Finding the pressure that gives Cs4Ge3S3 (Fmm2) a chosen volume per atom

Suppose we need the volume per atom of Cs4Ge3S3 (Fmm2) to be 32.709 Å³, within 0.100 Å³. We find the pressure that achieves this by calculating with PBEsol in GPAW at one setting after another. The calculations can only be run at the following settings: 0, 0.5, 1 and 1.5 GPa.

We begin at 1 GPa and obtain 33.432 Å³. The result so far is too high. Since pressure lowers the volume per atom, the next setting should lie on the side that corrects this, so we ran 1.5 GPa, which gave 32.704 Å³. This result meets the target within the tolerance, so we stopped the search at this point.